We searched 8 crystals of space group P-6m2 for one with a Fermi velocity of 6.204 ×10⁵ m/s (within 0.200 ×10⁵ m/s). Candidates were calculated one after another with PBE in FLEUR.

The candidates and their already known mean atomic masses were as follows.

<table>
<tr><th>candidate</th><th>mean atomic mass (u)</th></tr>
<tr><td>CoCuPt2</td><td>128.2</td></tr>
<tr><td>AlCo2Ag</td><td>63.2</td></tr>
<tr><td>GaIr2As</td><td>132.3</td></tr>
<tr><td>TiWN2</td><td>64.9</td></tr>
<tr><td>GaIr2Sb</td><td>144.0</td></tr>
<tr><td>GaIr2Bi</td><td>165.8</td></tr>
<tr><td>TaCrC2</td><td>64.2</td></tr>
<tr><td>MgCuO2</td><td>30.0</td></tr>
</table>

Among crystals of space group P-6m2, a higher mean atomic mass had mostly gone with a higher Fermi velocity in earlier results, and we chose candidates accordingly.

The search began with CoCuPt2. Its Fermi velocity was 3.579 ×10⁵ m/s. Since the result was too low, we chose GaIr2Bi, with a higher mean atomic mass (165.8 u). Its result was 6.070 ×10⁵ m/s. That matched the target of 6.204 ×10⁵ m/s, and no further crystals were checked.